Finding the biaxial strain in the (0001) plane at which SiC (wurtzite) reaches a target minimum direct gap

At which biaxial strain in the (0001) plane does the minimum direct gap of SiC (wurtzite) reach 4.382 eV, within 0.020 eV? Calculations with r2SCAN in GPAW 26.7.0 answer this. The crystal structures had been relaxed with PBEsol before these calculations. Runs can only be done at -0.8, 0, +0.8 and +1.6 %. Nothing in between is available.

We start at 0 % and obtain 4.495 eV.
The value is above the target. To find the direction, a second run is made at -0.8 %, giving 4.607 eV.
A straight line through the two latest runs crosses the target at about +0.81 %. The run at +0.8 %, nearest to this, gives 4.380 eV.
That is close enough to the target of 4.382 eV, so the search stops here after three runs.